The question here is which of 10 crystals of space group Pnma has a band gap of 2.403 eV, within 0.200 eV. We calculate the band gap for one candidate at a time with AM05 in VASP 6.6.1. The crystal structures had been relaxed with PBEsol before these calculations.

The table below gives the mean atomic mass of each candidate, which is known beforehand.

\begin{tabular}{lr}
\hline
candidate & mean atomic mass (u) \\
\hline
HfSi & 103 \\
MoSiGe & 66 \\
HfPtSi & 134 \\
TiNiGe & 60 \\
ZrPtSi & 105 \\
CsSO2F & 43 \\
YAlO3 & 33 \\
SnSeO4 & 44 \\
SnTeO4 & 52 \\
In2O3 & 56 \\
\hline
\end{tabular}

For crystals of space group Pnma, earlier results suggest that the mean atomic mass and the band gap tend to move in opposite directions: a higher mean atomic mass mostly means a smaller band gap. That guides which candidate to try. The first candidate, ZrPtSi, gives 0.000 eV. Too low, so the next candidate should have a lower mean atomic mass. We take In2O3 (56 u) and get 0.366 eV. To bring the value up, we choose a crystal with a lower mean atomic mass, namely YAlO3 (33 u). The result is 5.665 eV. Drawing a straight line through the last two points, the target should be near a mean atomic mass of 47 u. We take SnSeO4 (44 u), the nearest one left, and get 2.663 eV. That is too high. The next candidate, SnTeO4, has a higher mean atomic mass (52 u) and gives 1.470 eV. After five runs, the search ends without a hit. The results and the search rule point to a mean atomic mass between 44 u and 52 u for the crystal we are after, and no candidate left on the list sits there. Closest result: SnSeO4, with 2.663 eV.